## Which of the crystals of space group R3m that contain phosphorus has the desired minimum direct gap?

Out of 11 crystals of space group R3m that contain phosphorus, we look for a crystal whose minimum direct gap comes to 1.0 eV, allowing 0.1 eV. Its minimum direct gap is computed candidate by candidate with PBEsol in Quantum ESPRESSO.

Earlier calculations give the formation energy of each candidate, and these values are listed in the table below.

```
candidate   formation energy (eV/atom)
B5Sb2AsP2                         0.10
Al5In2P7                         -0.45
Al7AsP6                          -0.55
AlTlP2                           -0.14
Al2GaIn4P7                       -0.31
Al4GaP5                          -0.54
In7AsP6                          -0.20
Ga4InP5                          -0.34
AlGa3InP5                        -0.38
Ga7AsP6                          -0.39
In4AsP3                          -0.20
```

In earlier results for crystals of space group R3m that contain phosphorus, a higher formation energy has mostly been accompanied by a smaller minimum direct gap. We use this trend to decide which of the candidates to examine.

The search begins with Al7AsP6, which yields 2.2 eV.

That result is too high, so a crystal with a higher formation energy comes next: In7AsP6, whose formation energy is -0.20 eV/atom. It gives 0.3 eV.

The linear estimate based on the two most recent results is a formation energy of about -0.33 eV/atom. Ga4InP5 comes closest among the remaining crystals, at -0.34 eV/atom, and gives 1.1 eV.

With that, the search is over, since this crystal matches the target within the tolerance after three runs.